**Which of the crystals of three elements meets a target longitudinal speed of sound**

The aim is to find, among 8 crystals of three elements, one with a longitudinal speed of sound of 5.23 km/s, give or take 0.10 km/s. Candidates are calculated one by one with revPBE+D3 in SIESTA 5.4.2. The mean atomic mass of each candidate is already known and is listed below.

| candidate | structure | mean atomic mass (u) |
|---|---|---|
| GaIn2Sb3 | I-4m2 | 110.8 |
| MgSiN2 | I-42d | 20.1 |
| Na9SbP2 | Immm | 32.6 |
| Sr2CaO3 | P-3m1 | 43.9 |
| Zn2CdTe3 | C222_1 | 104.3 |
| GaIn2As3 | I-4m2 | 87.4 |
| Cd3SeS2 | Imm2 | 80.1 |
| MgSiAs2 | I-42d | 50.6 |

Previous results for crystals of three elements point to a simple pattern. Where the mean atomic mass is higher, the longitudinal speed of sound is mostly lower, and the search follows that.

The first candidate is Cd3SeS2, with a longitudinal speed of sound of 3.74 km/s.

Since the value falls short, we turn to MgSiAs2, with a lower mean atomic mass of 50.6 u. The result is 5.22 km/s.

This is the crystal we were looking for, found after two runs.